## Which of the crystals that contain hafnium has the wanted formation energy

Among 11 crystals that contain hafnium, I searched for one with a formation energy of -1.6392 eV/atom, to within 0.0400 eV/atom, calculating candidates one by one with r2SCAN+D3(BJ) in GPAW. The candidates and their mean atomic masses, which are already known:

| candidate | structure | mean atomic mass (u) |
|---|---|---|
| ZrHfSe3S | Cm | 89.78 |
| ZrHfSe3S | C2/m | 89.78 |
| HfMo3S8 | P-6m2 | 60.24 |
| HfPt2S6 | P-31m | 84.56 |
| Hf2NbTe6 | P-31c | 135.05 |
| HfW2MoSe4S4 | Pm | 90.52 |
| HfSnTe3S | Pm | 118.68 |
| HfPt2TeSe3S2 | Cm | 110.81 |
| ZrHfCl8 | P2 | 55.33 |
| HfTiTe2Se2 | P3m1 | 106.58 |
| ZrHf3Se3S5 | Pm | 85.33 |

Earlier results for crystals that contain hafnium show that those with a higher mean atomic mass mostly have a higher formation energy. I use this to guide the choice.

My first calculation is for ZrHf3Se3S5. The result is -1.7723 eV/atom. The value falls short, so the next candidate is HfW2MoSe4S4, with the higher mean atomic mass of 90.52 u. I get -0.9531 eV/atom. To bring the value down I go to a lower mean atomic mass: ZrHfSe3S (Cm) at 89.78 u gives -1.6537 eV/atom. The result is close enough to -1.6392 eV/atom, which makes this the crystal I was after.